Which of 13 crystals of four elements has an effective hole mass of 1.245 mₑ, within 0.060 mₑ? To find out, the effective hole mass is calculated with r2SCAN in VASP 6.6.1, one candidate at a time. From earlier calculations, the minimum direct gap of each candidate is already known:

\begin{tabular}{lrr}
\hline
candidate & structure & minimum direct gap (eV) \\
\hline
Zn2Al3InO8 & R-3m & 3.615 \\
InAu2BiO4 & P-3m1 & 1.692 \\
Sc4AlIn2N7 & I4mm & 0.618 \\
CsPbBr2Cl & P4/mmm & 2.096 \\
Y2GaIn3N6 & Cm & 1.417 \\
LuSc2AlO6 & P-6m2 & 4.115 \\
CuTeCN & P6\_3mc & 1.550 \\
Al2In3BN6 & P3m1 & 0.962 \\
Ca8Bi3AsO2 & Amm2 & 1.601 \\
AlIn2SbAs2 & I-4m2 & 0.451 \\
LiLaNb2O7 & I-4m2 & 2.300 \\
Sc3Ga3In2N8 & Pm & 1.697 \\
AlHgNO & Pmma & 2.276 \\
\hline
\end{tabular}

Among crystals of four elements, a larger minimum direct gap has mostly gone with a larger effective hole mass in earlier results, and the search uses this to pick candidates.

We begin with Sc3Ga3In2N8. Its effective hole mass comes out as 0.827 mₑ.

The value falls short, which calls for a larger minimum direct gap. Next comes LiLaNb2O7, with 2.300 eV, and it yields 1.518 mₑ.

The last two results, taken along a straight line, suggest a minimum direct gap of about 2.062 eV. Among the remaining candidates, CsPbBr2Cl with 2.096 eV lies closest. Its result is 0.189 mₑ.

The result is too low. Aiming higher, we pick a candidate with a larger minimum direct gap, namely AlHgNO with 2.276 eV, and obtain 1.224 mₑ.

This is the crystal the search was looking for, found after four runs.